## Volume per atom of NiPd (WC type) as a function of biaxial strain in the (10-10) plane

The biaxial strain in the (10-10) plane at which the volume per atom of NiPd (WC type) equals 13.60 Å³, to within 0.01 Å³, is found by calculations in SevenNet with SevenNet-l3i5. Runs can be carried out at 0, +0.75, +1.5 and +2.25 % and at no other setting.

The search begins at 0 %, where the value is 13.40 Å³. With the value too low, the next setting is chosen on the side indicated by physics: stretching a crystal usually gives it more volume. This gives +0.75 %, with the result 13.50 Å³. Fitting a straight line to the last two runs gives roughly +1.50 %. The closest setting is +1.5 %, where the value is 13.60 Å³. With 13.60 Å³ at +1.5 %, the condition is fulfilled after three runs.

All runs are summarised below, in the order of execution.

```
strain (%)  volume per atom (Å³)
0                          13.40
0.75                       13.50
1.5                        13.60
```